# Which of the crystals of space group R-3m has the wanted band gap

Which of 14 crystals of space group R-3m has a band gap of 2.42 eV, within 0.20 eV? The band gap is calculated for one candidate at a time. The calculations use r2SCAN+D4 in the unnamed code. The table below shows the mean nearest-neighbour distance for each candidate. These values come from earlier calculations.

| candidate | mean nearest-neighbour distance (Å) |
|---|---|
| GaIn3Cd2O8 | 2.0919 |
| Bi2Te2Se | 3.0546 |
| CsS2O6 | 1.8196 |
| Sb2Se3 | 2.8316 |
| Bi2S3 | 2.7745 |
| NaInS2 | 2.6965 |
| Bi2Se3 | 2.8974 |
| Sb2Te3 | 3.0337 |
| NaAlO2 | 2.0277 |
| MgZnO2 | 2.1028 |
| AlCuO2 | 2.0092 |
| LaCuO2 | 1.9540 |
| Mg3ZnO4 | 2.0979 |
| MgS2 | 2.2501 |

Earlier results for crystals of space group R-3m show a trend. Those with a larger mean nearest-neighbour distance mostly have a smaller band gap. This guides the choice. The search begins with Mg3ZnO4. The band gap is 4.18 eV. That is too high. So the next crystal should have a larger mean nearest-neighbour distance. The choice is NaInS2, with a mean nearest-neighbour distance of 2.6965 Å. It gives 2.32 eV. This crystal meets the target of 2.42 eV. The search is complete.